**Required biaxial strain in the (001) plane for a given strain normal to the plane of HfWO5 (Pm)**

For HfWO5 (Pm) I looked for the biaxial strain in the (001) plane that gives a strain normal to the plane of 0.49 %, accepting a deviation of up to 0.08 %. The calculations were done with PBEsol in VASP. For this check, calculations are possible at -2, -1, +1 and +2 % only, and I cannot add intermediate settings.

The first run, at -2 %, gives 0.95 %.

It is known that a crystal that is stretched in a plane usually gets thinner across it. The value I have is too high, so I stepped to -1 % on the appropriate side and obtained 0.45 %.

The result is within tolerance of the target, so no further runs are needed. Total: two runs.

By interpolation, the setting for exactly 0.49 % is close to -1.08 %.